I sought, among 16 crystals that contain silicon, a crystal with a mean nearest-neighbour distance of 2.655 Å within 0.040 Å. The mean nearest-neighbour distance was computed with GFN1-xTB in tblite 0.8.0, one candidate at a time.

The following table shows the mean atomic mass for each candidate, known in advance.

```
candidate	structure	mean atomic mass (u)
TiSi3C4	P3m1	22.52
Si4SnC3	Pm	33.39
Si2Ge5Sn2Pb	C2	86.39
SiGe	Imm2	50.36
Si2GeN4	I-42d	26.40
HfSi4GeN8	P1	33.97
Si2Ge	P3m1	42.93
Si3Ge2PbC2	Cmm2	57.59
SiSn7	P3m1	107.38
Si7Sn3	Imm2	55.27
SiGe7Sn2	Imm2	77.39
Si16Ge2SnPb	Pm	46.03
Co3IrSi4	R3	60.17
Si5CN8	I-4	18.89
SiSn3	P6_3mc	96.05
Si4Ge11Sn	Pm	64.37
```

My choice is guided by earlier results for crystals that contain silicon, in which those with a higher mean atomic mass mostly also show a larger mean nearest-neighbour distance.

The search starts with Si2GeN4. Its mean nearest-neighbour distance is 1.785 Å. The result is below the target. Moving to a higher mean atomic mass, I took SiSn3, at 96.05 u, which gives 2.650 Å. I stop here, since this crystal meets the target of 2.655 Å.